**Finding the biaxial strain in the (0001) plane that gives YBe2N2Cl (P-6m2) a wanted effective electron mass**

Question: what biaxial strain in the (0001) plane gives YBe2N2Cl (P-6m2) an effective electron mass of 1.058 mₑ, within 0.004 mₑ? Runs at several settings with PBE in VASP answer it. Possible runs are restricted to the settings -1.6, 0, +0.8 and +1.6 %.

A first calculation at −1.6 % gives 0.991 mₑ. First run: extreme setting, value too low. Only the settings on one side remain, so +0.8 % comes next. Result: 1.070 mₑ. With the target between the values at −1.6 % and +0.8 %, the next calculation is at 0 %. It gives 1.060 mₑ. That is close enough to the target 1.058 mₑ, and the search ends after three runs.